The goal was to identify which of 9 crystals of space group P3m1 that contain nitrogen has an elastic constant C44 of 90 GPa to within 6 GPa. For this purpose, the elastic constant C44 was calculated with PET-OMat-S in UPET 0.3.1, one candidate after another. Values of the formation energy for all candidates are available from earlier calculations and are listed below.

| candidate | formation energy (eV/atom) |
|---|---|
| CdGeAsN | 0.12 |
| HfTaNbN3 | −1.23 |
| YAlInN3 | −0.76 |
| CdGeSbN | 0.25 |
| CdGeBiN | 0.35 |
| AlGa4BN6 | −0.60 |
| RuW3N4 | −0.05 |
| TaVCN | −0.73 |
| Ta3Nb5N8 | −1.17 |

Since earlier results for crystals of space group P3m1 that contain nitrogen show that a lower elastic constant C44 is mostly found where the formation energy is higher, the search was directed accordingly.

1. The initial calculation, for CdGeSbN, gives 11 GPa.
2. The value falls short of the target, and we therefore selected AlGa4BN6, whose formation energy of −0.60 eV/atom is lower. Its calculation gives 86 GPa.

Its value matches the target of 90 GPa within the tolerance, so this is the crystal that was sought.